The goal is to find the share of Ba replaced by Na at which the density of CsBa2 (P6_3/mmc) comes to 2.598 g/cm³, give or take 0.070 g/cm³. The tool for this is LDA, run in GPAW. Runs were possible at a fixed set of values, namely 0, 37.5, 62.5, 87.5 and 100 %.

We start at 37.5 %. The result is 2.960 g/cm³. The result lies above the target. A second run, at 87.5 %, is needed to find the direction. It yields 2.260 g/cm³. Drawing a straight line through the last two results points to about 63 %. The closest setting we can use is 62.5 %. It gives 2.630 g/cm³. It lies within the tolerance of the target. No further run is needed.

The table below lists every run described above, in the order in which it was made.

| share replaced (%) | density (g/cm³) |
|---|---|
| 37.5 | 2.960 |
| 87.5 | 2.260 |
| 62.5 | 2.630 |